Control of the maximum zone-centre phonon frequency without LO shift of HfTe2 (CdI2 type) by biaxial strain in the (0001) plane

Using the unnamed code with PBE+D3(BJ), we search for the biaxial strain in the (0001) plane that brings the maximum zone-centre phonon frequency without LO shift of HfTe2 (CdI2 type) to 184.4 cm⁻¹ within 0.5 cm⁻¹. The accessible settings are restricted to -2, -1, 0, +1 and +2 %.

We begin at +2 % and obtain 178.6 cm⁻¹. The opening run at an extreme setting came out too low, which leaves settings on one side only. At +1 %, the value is 181.7 cm⁻¹.

From a straight line through the last two points, the target lies near +0.1 %. The run at 0 %, closest to it, yields 184.5 cm⁻¹. This meets the target of 184.4 cm⁻¹ within tolerance, ending the search after three runs.